The task was to find the pressure that brought the mean nearest-neighbour distance of B2PN (P-6m2) to 1.6708 Å, within 0.0007 Å. Calculations were done with PBE+D3(BJ) in VASP 6.6.1. The available runs covered 0, 1.5, 3, 4.5 and 6 GPa and no other settings.

The first run, at 0 GPa, gave 1.6808 Å. 3 GPa came next and gave 1.6737 Å. It was chosen because the value had been too high and pressure usually brings the atoms closer together. A linear estimate from the last two runs put the target near 4.2 GPa, so we ran at 4.5 GPa, the closest setting available. It gave 1.6706 Å. The value was within the tolerance, which ended the search.

The runs are listed below in the order in which they were done.

```
pressure (GPa)	mean nearest-neighbour distance (Å)
0	1.6808
3	1.6737
4.5	1.6706
```